## Reaching a wanted minimum direct gap in HfTiPb2O6 (P4mm): a scan of the pressure

At which pressure does the minimum direct gap of HfTiPb2O6 (P4mm) come to 1.760 eV, within 0.010 eV? This is answered with calculations using PW91 in SIESTA 5.4.2. The choice is limited to 0, 5, 10, 15 and 20 GPa, because runs were possible only at these settings.

Starting at 0 GPa gives a value of 2.053 eV.
With the first run at the limit of the range and its value too high, only the settings on the far side were left to try. 5 GPa came next and gave 1.913 eV.
The last two runs give a linear estimate of about 10.5 GPa. The nearest setting to this is 10 GPa, where the result is 1.841 eV.
A linear estimate based on the last two runs points to about 15.6 GPa. We therefore run at 15 GPa, the closest available setting, and obtain 1.794 eV.
A straight line through the last two runs reaches the target at about 18.6 GPa. The nearest available setting is 20 GPa, which gives 1.760 eV.
This is within the tolerance, so the search ended after five runs.